## Which pressure gives the band gap we want for AlGaIn2P4 (R3m)

This search looks for the pressure at which the band gap of AlGaIn2P4 (R3m) hits 0.889 eV to within 0.006 eV, using LDA as implemented in CP2K. Only 0, 1, 2 and 3 GPa are available as settings for a run.

Starting point: 0 GPa, which gives 0.763 eV. With the first run at an end of the range and its value too low, there is just one side left to search. Next in line is 1 GPa, giving 0.809 eV. The linear estimate from the two latest results is about 2.7 GPa. At 3 GPa, the nearest available setting, the result is 0.889 eV. That is within the tolerance, so the search ends here.